Screening crystals that contain bromine by elastic constant C12

The task is to find, among 12 crystals that contain bromine, one whose elastic constant C12 is 6.2 GPa within 1.0 GPa. The elastic constant C12 comes from PBEsol calculations in Quantum ESPRESSO, run for one candidate at a time.

The volume per atom of each candidate is already known from earlier calculations:

```
candidate	structure	volume per atom (Å³)
LiPbBr3	cubic perovskite	39.512
CaBr2	fluorite	29.057
CsKBr2	P-3m1	40.245
LiBr	rock salt	19.803
CsBr	CsCl type	37.964
Au4BrN	P-43m	22.026
KSr2AsBr2	P-6m2	33.091
Sr3AsBr3	Pm-3m	33.688
RbBr	CsCl type	33.364
H4BrN	P-43m	10.378
AgBr	rock salt	22.839
Ca3AsBr3	Pm-3m	28.690
```

For crystals that contain bromine, earlier results link a larger volume per atom to a lower elastic constant C12 in most cases. This is used to pick the next candidate. First up is AgBr. Its elastic constant C12 comes out at 39.6 GPa. That is too high, so the next pick has a larger volume per atom: CsBr, with 37.964 Å³. It gives 8.2 GPa. Drawing a straight line through the last two results gives a volume per atom of roughly 38.927 Å³. The closest remaining match is LiPbBr3 at 39.512 Å³, with a result of 5.6 GPa. That result is within the tolerance of the target, so this is the crystal the search was after.